Using PBE in Elk 10.4.9, we searched for the pressure at which the Fermi velocity of TiWN2 (R-3m) came to 6.152 ×10⁵ m/s, within 0.006 ×10⁵ m/s. The only settings at which runs could be carried out were 0, 1.5, 3 and 6 GPa.

The search began at 1.5 GPa, with a result of 6.061 ×10⁵ m/s.

The value was below the target. Since one run could not show the direction, a second run was made at 3 GPa, which gave 6.093 ×10⁵ m/s.

A straight line through the last two runs reached the target at about 5.8 GPa. The nearest available setting was 6 GPa, which gave 6.156 ×10⁵ m/s.

As this was close enough to 6.152 ×10⁵ m/s, the search was finished.

Every calculation mentioned so far is shown in the table below, listed in the order in which it was run.

\begin{tabular}{lr}
\hline
pressure (GPa) & mean Fermi velocity (×10⁵ m/s) \\
\hline
1.5 & 6.061 \\
3 & 6.093 \\
6 & 6.156 \\
\hline
\end{tabular}